Question for this entry: which of the 11 crystals of three elements reaches a minimum optical phonon frequency of 46 cm⁻¹ (within 3 cm⁻¹)? Each candidate gets its own PET-MAD-S 1.6 calculation in UPET 0.3.1.

From earlier calculations I already have the bulk modulus of each candidate:

```
candidate	structure	bulk modulus (GPa)
MoSi3C4	P3m1	208.79
BaAsF	Cmcm	45.43
CuAg2Sn	Pmmn	90.26
Mg5Cd3Se8	P222	48.11
Ga5InP6	Cm	76.62
InCuTe2	P3m1	45.22
Mg4HfN4	P-43m	132.01
AgBO2	I-42d	199.88
Pd3PtGe4	Pm	123.10
Hf3TiC4	P4/mmm	220.33
TiSi4C5	R3m	197.25
```

Previous results for crystals of three elements link a higher bulk modulus with a higher minimum optical phonon frequency in most cases, and I choose the next candidate with that in mind. Starting with AgBO2, I get a minimum optical phonon frequency of 107 cm⁻¹. To bring the value down I chose Pd3PtGe4, whose bulk modulus of 123.10 GPa is lower. Its result is 72 cm⁻¹. Linear estimate: bulk modulus about 66.06 GPa. Nearest remaining: Ga5InP6, 76.62 GPa. Result: 65 cm⁻¹. The result is above the target, so I picked Mg5Cd3Se8, with a lower bulk modulus of 48.11 GPa. Result: 46 cm⁻¹. Mg5Cd3Se8 comes out at 46 cm⁻¹, which meets the target of 46 cm⁻¹.